## Target volume per atom within crystals of space group P3m1 that contain phosphorus

Among 9 crystals of space group P3m1 that contain phosphorus, one with a volume per atom of 12.249 Å³ is sought. The tolerance is 0.500 Å³. Calculations run one by one with MACE and MACE-MPA-0. The following table lists each candidate with its mean atomic mass.

```
candidate,mean atomic mass (u)
Al2In4P3N3,54
ZnGeAsP,61
Cd2PI,96
ZnSnAsP,72
Al5InPN5,29
FeMoBiP,98
B3AsP2,28
Ga3AsP2,58
ZnPbAsP,95
```

The choice of candidate follows a rule for crystals of space group P3m1 that contain phosphorus. In earlier results, a higher mean atomic mass mostly came with a larger volume per atom.

The first candidate is ZnGeAsP. Its volume per atom comes out as 21.986 Å³. The value is too high. The search moves to a lower mean atomic mass. For B3AsP2, with 28 u, the result is 12.373 Å³. This crystal meets the target of 12.249 Å³. The search ends here.